Tuning the minimum optical phonon frequency of NbSe2 (single layer) by varying the biaxial strain in its plane

We look for the biaxial strain in its plane that brings the minimum optical phonon frequency of NbSe2 (single layer) to 128.9 cm⁻¹, with a tolerance of 0.6 cm⁻¹, using r2SCAN calculations in VASP 6.6.1. The runs are restricted to -2.4, -1.2, 0, +1.2 and +2.4 %, and no other settings can be used.

A first run at -2.4 % yields 133.8 cm⁻¹. At the extreme setting the value is too high. With no setting further out to try, the search has to continue on the opposite side, and 0 % is the next candidate. Its result is 129.3 cm⁻¹. This result is close enough to the target, so no further runs are needed.